**Search among crystals that contain zinc for a given minimum direct gap**

Among 12 crystals that contain zinc, the workflow seeks one with a minimum direct gap within 0.10 eV of 1.68 eV, calculating the minimum direct gap with RPBE+D3 in GPAW 26.7.0 for one candidate at a time. Crystal structures come from a prior relaxation with PBE. The mean atomic mass is available for all candidates beforehand:

| candidate | structure | mean atomic mass (u) |
|---|---|---|
| ZnBeCdTe3 | P3m1 | 94.9 |
| Zn3CdO4 | P3m1 | 46.6 |
| MgZn5S6 | Cm | 45.3 |
| MgZnSe2 | P6_3mc | 61.9 |
| Ba2ZnBiAs | Ima2 | 124.8 |
| MgZnSe2 | P3m1 | 61.9 |
| MgZnAl4O8 | F-43m | 23.3 |
| MgZnCdTe3 | P3m1 | 97.5 |
| MgZnO2 | R-3m | 30.4 |
| CaZnCdTe3 | P3m1 | 100.1 |
| ZnCdHgTe3 | P3m1 | 126.9 |
| ZnTe | zinc blende | 96.5 |

In earlier results on crystals that contain zinc, mean atomic masses and minimum direct gaps mostly move in opposite directions, a higher mean atomic mass going with a smaller minimum direct gap. The search relies on this.

Starting with MgZnAl4O8, the result is 4.41 eV.

The result lies above the target, so the search moves to a higher mean atomic mass. CaZnCdTe3, at 100.1 u, gives 0.98 eV.

The last two results give a linear estimate of about 84.4 u for the mean atomic mass, so ZnBeCdTe3, at 94.9 u, is next. It gives 1.19 eV.

Next, with a lower mean atomic mass: MgZnSe2 (P6_3mc) (61.9 u), giving 1.72 eV.

The target is met by MgZnSe2 (P6_3mc) with 1.72 eV, after four runs.